Using PBEsol in Quantum ESPRESSO, we look for the share of As replaced by P that brings the band gap of AlInAs2 (P-4m2) to 1.30 eV, within 0.04 eV. Only the settings 0, 25, 50, 75 and 100 % are available for runs.

We start at 50 %, which gives 1.01 eV. The value is too low, but one run alone does not tell us which way to move. A second run at 0 % gives 0.62 eV. The last step went the wrong way, so the next run is at 75 %, on the other side. It gives 1.28 eV. That is close enough to the target of 1.30 eV, and the search stops after three runs.